### Screening crystals that contain titanium by their formation energy

Our task is to find a crystal. It should have a formation energy of -1.05 eV/atom, within 0.04 eV/atom. The candidates are 13 crystals that contain titanium, and we calculate them one by one with PBE+D3(BJ) in VASP. The next table shows one known value per candidate. It is the mean nearest-neighbour distance, taken from earlier calculations.

<table>
<tr><th>candidate</th><th>structure</th><th>mean nearest-neighbour distance (Å)</th></tr>
<tr><td>ZrHfTiTe6</td><td>R3</td><td>2.81</td></tr>
<tr><td>ZrTi3S8</td><td>P2/m</td><td>2.43</td></tr>
<tr><td>TiTaSe2S2</td><td>P-6m2</td><td>2.51</td></tr>
<tr><td>ZrTiSeS3</td><td>P3m1</td><td>2.51</td></tr>
<tr><td>Ti2GeO2</td><td>I-4m2</td><td>1.98</td></tr>
<tr><td>Ti2IBrN2</td><td>Pmm2</td><td>2.24</td></tr>
<tr><td>TiSeS</td><td>R3m</td><td>2.47</td></tr>
<tr><td>TiZnCl2O2</td><td>Pmm2</td><td>2.09</td></tr>
<tr><td>Ti2Se3S</td><td>P-3m1</td><td>2.50</td></tr>
<tr><td>TiSnTeSe3</td><td>P3m1</td><td>2.67</td></tr>
<tr><td>Ti2Ta2Se3S5</td><td>Pm</td><td>2.47</td></tr>
<tr><td>TiPI</td><td>P3m1</td><td>2.56</td></tr>
<tr><td>TiVTe2S2</td><td>P3m1</td><td>2.49</td></tr>
</table>

Here is a useful pattern from earlier results. Among crystals that contain titanium, the formation energy is mostly higher when the mean nearest-neighbour distance is larger. This guides the search.

The search starts at Ti2IBrN2. There the formation energy is -1.43 eV/atom. The value lies below the target. The next candidate should have a larger mean nearest-neighbour distance. Ti2Ta2Se3S5 has 2.47 Å, and it gives -1.08 eV/atom. Here we have found the crystal we were looking for. No more candidates need checking.